# Selecting one of the crystals that contain aluminium by its band gap

Which of 14 crystals that contain aluminium has a band gap of 1.04 eV, within 0.08 eV? To answer this, we calculate the band gap of one candidate after another with PBE+D3(BJ) in GPAW 26.7.0.

Earlier calculations provide the mean nearest-neighbour distance for every candidate. These values are collected below.

```
candidate       structure  mean nearest-neighbour distance (Å)
AlB3P4               Imm2                                 1.91
AlBiO3               P4mm                                 1.94
K2Al2Se3S            P3m1                                 2.46
AlGaTe2              P3m1                                 2.58
Al8Se5S3               Cm                                 2.38
AlBN2               P-3m1                                 1.66
AlCuAsI               R3m                                 2.51
AlInO3           P6_3/mmc                                 1.95
Al2Ga2In4Se5S3         Pm                                 2.46
AlCuAsBr              R3m                                 2.46
Al3Ga5Se6S2          P3m1                                 2.44
SrAl4              I4/mmm                                 2.77
LiAlI4              P-4m2                                 2.69
AlCuCl4              P2/m                                 2.35
```

The choice is guided by a tendency seen in earlier results for crystals that contain aluminium: a larger mean nearest-neighbour distance mostly goes with a smaller band gap.

The search starts at LiAlI4, whose calculated band gap is 0.17 eV.

Too low a value calls for a smaller mean nearest-neighbour distance. The next candidate is AlCuCl4, at 2.35 Å, and it yields 1.71 eV.

A linear estimate from the last two results places the target near a mean nearest-neighbour distance of 2.50 Å. The closest remaining candidate is AlCuAsI, with 2.51 Å. It yields 0.00 eV.

The last two results suggest, on a straight line, a mean nearest-neighbour distance of about 2.41 Å. We therefore calculate Al3Ga5Se6S2, whose mean nearest-neighbour distance of 2.44 Å is the closest remaining, and obtain 1.00 eV.

The value is within the tolerance of the target, and this crystal is the one sought.